Calculations with PBEsol in the unnamed plane-wave code are made, candidate by candidate, to find which of 13 crystals of two elements reaches a bulk modulus of 225.61 GPa within 10.00 GPa.

Listed below is the mean nearest-neighbour distance of every candidate, as known from earlier calculations.

| candidate | structure | mean nearest-neighbour distance (Å) |
|---|---|---|
| FeCo3 | Cu3Au type | 2.466 |
| Al2Ru | Pnma | 2.557 |
| AlCu | P4/mmm | 2.572 |
| Pt2B | Pnnm | 2.148 |
| WN | WC type | 2.182 |
| Mg7Cd | P-6m2 | 3.128 |
| W2C | CdI2 type | 2.113 |
| SiSn | P2_1 | 2.549 |
| Th2Cu | I4/mcm | 2.971 |
| Ti6Ta | I4/mmm | 2.787 |
| SnC | rock salt | 2.371 |
| Ti3Ag | Cu3Au type | 2.854 |
| LuH2 | fluorite | 2.147 |

Earlier results for crystals of two elements show that those with a larger mean nearest-neighbour distance mostly have a lower bulk modulus. For crystals of two elements, this is used to guide the choice. The bulk modulus of Ti3Ag, taken first, comes out as 125.85 GPa. With the result too low, SiSn is calculated next, as its mean nearest-neighbour distance of 2.549 Å is smaller. The value obtained is 37.46 GPa. For SiSn, the result departs from the target, against the expected tendency. This shows that more than the mean nearest-neighbour distance is involved. The search proceeds. A smaller mean nearest-neighbour distance is sought because the last value is too low. The candidate W2C (2.113 Å) is taken and gives 334.96 GPa. A linear estimate from the last two results places the target at a mean nearest-neighbour distance near 2.273 Å. The closest remaining candidate is WN, at 2.182 Å, which yields 406.00 GPa. Contrary to the rule of thumb, the value for WN lies further from the target. The mean nearest-neighbour distance is therefore not the only factor, and the search goes on. A larger mean nearest-neighbour distance is sought because the last value is too high. The candidate FeCo3 (2.466 Å) is taken and gives 223.39 GPa. This result is close enough to 225.61 GPa, and the crystal is taken as the one sought. In total, five runs were made.